### Searching crystals that contain lanthanum for a target band gap

The aim is to find, among 9 crystals that contain lanthanum, a crystal whose band gap is 1.496 eV within 0.200 eV. Each candidate is calculated in turn with r2SCAN in the unnamed plane-wave code. The following values of mean nearest-neighbour distance for the candidates come from earlier calculations.

```
candidate    structure  mean nearest-neighbour distance (Å)
La3AlN           Pm-3m                                 2.76
La2TaSbO8           Cm                                 2.03
LaLu2YO6        P4/mmm                                 2.26
La2Zn17           R-3m                                 2.64
La2ZnPd2Sn          Pc                                 2.71
LaLuS3            Pnma                                 2.69
La4Mg3InAg8      Pm-3m                                 3.11
LaTaO4          Cmc2_1                                 2.02
LaNb2InO7        I-4m2                                 2.06
```

The choice rests on earlier results for crystals that contain lanthanum, in which a larger mean nearest-neighbour distance mostly comes with a smaller band gap.

First up is La2ZnPd2Sn, with a result of 0.000 eV. That is too low, so a crystal with a smaller mean nearest-neighbour distance comes next: LaLu2YO6, with 2.26 Å. It gives 1.435 eV. This crystal meets the target within the tolerance, which ends the search.